# Which of the crystals that contain silver has the target band gap?

Among 11 crystals that contain silver, we want one whose band gap comes to 2.23 eV, within 0.09 eV. Calculations run one candidate at a time with HSE06@PBE in GPAW. The crystal structures used here had been relaxed beforehand with PBEsol.

The following table gives the known mean atomic mass of each candidate.

| candidate | structure | mean atomic mass (u) |
|---|---|---|
| TaAgS3 | Pnma | 77.0 |
| Ba2LaAg5Te6 | C2/m | 122.8 |
| AlAgPt3O8 | R3m | 65.2 |
| ZnAg2SnS4 | I-42m | 66.0 |
| Li4AgF5 | C2/m | 23.1 |
| KNaAgI3 | Pmm2 | 91.8 |
| CsKAg4IBrCl4 | Pm | 79.3 |
| AgAuI2 | R3m | 139.7 |
| K5AgTe3 | P-62m | 76.2 |
| Na6LiAgS4 | C2/m | 31.7 |
| AgCl | rock salt | 71.7 |

Earlier results for crystals that contain silver show that those with a higher mean atomic mass mostly have a smaller band gap, which helps choose where to look next.

Our first calculation is for ZnAg2SnS4 and gives 1.21 eV.

Too low a value calls for a lower mean atomic mass. The candidate Na6LiAgS4, with 31.7 u, is calculated next and gives 3.44 eV.

The result is too high, so the next mean atomic mass should be higher. AlAgPt3O8 has 65.2 u. It gives 2.72 eV.

No candidate left to try has a mean atomic mass between 65.2 u and 66.0 u, which is where the results so far and the search rule place the wanted crystal. The search therefore ends without finding it. For reference, the closest value was 2.72 eV, for AlAgPt3O8.